The aim is to find which of 13 crystals that contain lanthanum has a formation energy of -2.52 eV/atom, within 0.10 eV/atom. The formation energy is calculated for one candidate at a time with PBEsol in the unnamed plane-wave code. The table below lists the volume per atom of each candidate as obtained in earlier calculations.

| candidate | structure | volume per atom (Å³) |
|---|---|---|
| Ba2LaTaO6 | Pmm2 | 17.715 |
| LaCuSi | P6_3/mmc | 20.715 |
| LaRh2 | cubic Laves | 18.137 |
| LaAl2Ga2 | P-3m1 | 22.319 |
| La2ZrPbO6 | R-3 | 16.119 |
| La2TiPbO6 | R-3 | 14.731 |
| La3Ag4Sn4 | Immm | 24.382 |
| La4TeSO4 | Cmmm | 20.467 |
| LaNbPb2S2O4 | Pmm2 | 20.713 |
| LaPd2As2 | I4/mmm | 18.994 |
| LaAl2AsO6 | R32 | 10.338 |
| La2O3 | R-3 | 18.442 |
| LaCeAl2Sn2 | P-6m2 | 25.081 |

Earlier results for crystals that contain lanthanum show that a larger volume per atom mostly goes with a higher formation energy. This tendency guided the choice of candidates. The search begins with LaRh2, which gives -0.67 eV/atom. The value exceeds the target. The next candidate therefore has a smaller volume per atom: LaAl2AsO6, at 10.338 Å³, which gives -2.58 eV/atom. This crystal is therefore the one sought.